The aim is to find the biaxial strain in the (001) plane at which the volume per atom of Si3Ge2SnN8 (C2) reaches 10.609 Å³, within 0.020 Å³. Calculations with r2SCAN in VASP are used to answer this. Only the settings -2.4, -1.6, -0.8 and 0 % were available for the runs.

Starting from 0 %, the first result is 10.987 Å³.

At this point the result is too high. It is known that stretching a crystal usually gives it more volume. This points the search toward −1.6 %, where the value is 10.739 Å³.

A linear estimate from the last two results places the target near −2.44 %, so the next run is at −2.4 %, the closest available setting. It yields 10.615 Å³.

The result lies within the tolerance, and the search is complete after three runs.